**Which biaxial strain in the (0001) plane gives SrCaF4 (R-3m) the wanted density**

Question: at which biaxial strain in the (0001) plane does the density of SrCaF4 (R-3m) reach 3.554 g/cm³, within 0.009 g/cm³? Answered by calculations with PBE in GPAW 26.7.0. Only the following settings are open for runs: -1.5, 0, +1.5 and +3 %.

The first calculation, at 0 %, yields 3.667 g/cm³. The value is too high. Stretching a crystal usually lowers its density, so the search moves to +3 %, which gives 3.551 g/cm³.

The target was 3.554 g/cm³, and this result is within tolerance. Done. Exactly 3.554 g/cm³ would lie at about +2.92 %, interpolated from the runs.